# Selection of a crystal with a target ionisation energy from films with (10-10) faces

To find which of 11 films with (10-10) faces has an ionisation energy of 5.698 eV within 0.070 eV, calculations with r2SCAN in the unnamed plane-wave code were carried out candidate by candidate. The structures used had been relaxed beforehand with PBEsol. Earlier calculations have provided the band gap for each candidate. These values are given below.

| candidate | crystal structure | film | band gap (eV) |
|---|---|---|---|
| K2RhF6(10-10) | – | 10 Å, K at the surface | 0.41 |
| MgO(10-10) | – | 12 Å, Mg at the surface | 3.72 |
| AlGa3In2N6(10-10) | P31m | 14.8 Å | 1.62 |
| Sn3Te2Se(10-10) | P-3m1 | 15.1 Å | 0.22 |
| AlGa4N5(10-10) | – | 14 Å, Al at the surface | 2.21 |
| Pb2SeS(10-10) | R-3m | 6.1 Å | 0.23 |
| GaN(10-10) | wurtzite | 13.8 Å | 2.03 |
| CdSe(10-10) | wurtzite | 11.2 Å | 1.59 |
| RbKRhF6(10-10) | – | 10 Å, Rb at the surface | 0.39 |
| Mg3ZnO4(10-10) | – | 12 Å, Zn at the surface | 2.66 |
| Hf3As2S3(10-10) | P-62m | 6.2 Å | 0.17 |

Among films with (10-10) faces, a larger band gap has been found in earlier results to go mostly with a higher ionisation energy, and the choice of candidates was guided accordingly. The calculation for RbKRhF6(10-10), taken first, gave 5.298 eV. Too low a result led to the choice of a crystal with a larger band gap, namely K2RhF6(10-10) (0.41 eV), which yielded 5.737 eV. This crystal is thus the one that was looked for, and no further candidates were calculated.